Locating the biaxial strain in the (110) plane that yields a desired density for TiSiC2 (P-4m2)

We determine the biaxial strain in the (110) plane at which TiSiC2 (P-4m2) attains a density of 3.61 g/cm³ to within 0.01 g/cm³, using PBEsol in Quantum ESPRESSO. Calculations are available only at -3, -2, -1 and 0 %.

The search begins at 0 %, with a result of 3.58 g/cm³.

The value obtained so far is too low. It is known that stretching a crystal usually lowers its density, so the search moves to -1 % and obtains 3.61 g/cm³. The search is complete after two runs, since this value matches the target within the tolerance.